## Crystals that contain cerium: screening by elastic constant C44

This entry searches 11 crystals that contain cerium for an elastic constant C44 of 27.87 GPa within 3.00 GPa. Each candidate is calculated in turn with PBEsol in VASP. Known formation energy of the candidates, from earlier calculations:

```
candidate              formation energy (eV/atom)
Ce2ZrS6 (P-3m1)                           -1.6638
Ce2SnO6 (P-3m1)                           -2.8384
CeS (rock salt)                           -2.0855
Ce2TiO6 (P-3m1)                           -3.2788
CeIr3B (Pm-3m)                            -0.5193
CeRh3B (Pm-3m)                            -0.7349
Ce3InO (Pm-3m)                            -1.3371
LaCeO3 (P3m1)                             -3.4156
NaCeTi2O6 (Fm-3m)                         -3.0450
CeO2 (fluorite)                           -3.5553
CePdSn (half-Heusler)                     -0.7676
```

Earlier results for crystals that contain cerium show that those with a higher formation energy mostly have a lower elastic constant C44. This trend guides the choice of candidates, and it applies only to crystals that contain cerium.

1. First candidate: Ce2ZrS6, giving 33.53 GPa.
2. Too high: the search moves to a higher formation energy, choosing CePdSn (-0.7676 eV/atom). The result is 28.06 GPa.

The result for CePdSn, 28.06 GPa, meets the target.